We seek, among 13 crystals that contain carbon, a crystal with a density of 6.6 g/cm³. A deviation of 0.3 g/cm³ is accepted. Each candidate is calculated separately with MACE-MPA-0, using MACE 0.3.16. Each candidate is listed with its mean atomic mass, which is known beforehand.

```
candidate          mean atomic mass (u)
SiC3 (P-4m2)                       16.0
TaNbCN (R3m)                       75.0
MoSi3C4 (P3m1)                     28.5
Nb2VCN2 (I4mm)                     46.1
Si5SnC6 (Cm)                       27.6
Hf2Si3Sn2C3 (R3m)                  71.5
Al2Fe6C (P4/mmm)                   44.6
ZrHfC2 (R-3m)                      73.4
Ti2VCrC4 (C2/m)                    30.8
Ge13C3 (Cm)                        61.3
TiVCN (P4mm)                       31.2
TaSiC2 (Pm)                        58.3
LuRh3C (Pm-3m)                     99.1
```

For crystals that contain carbon, earlier results indicate that the mean atomic mass and the density tend to rise together. This informs which candidate to try.

1. The search starts with LuRh3C, which gives 11.7 g/cm³.
2. The value is too high. A lower mean atomic mass is called for, so Nb2VCN2 comes next (46.1 u). The result is 7.3 g/cm³.
3. Drawing a straight line through the last two points, we expect the target at a mean atomic mass of roughly 37.7 u. We take TiVCN (31.2 u), the nearest remaining. The result is 5.5 g/cm³.
4. On a linear estimate, the target corresponds to a mean atomic mass of about 40.3 u. The nearest remaining candidate is Al2Fe6C, with a mean atomic mass of 44.6 u. It yields 6.7 g/cm³.

This crystal meets the requirement, and the search ends.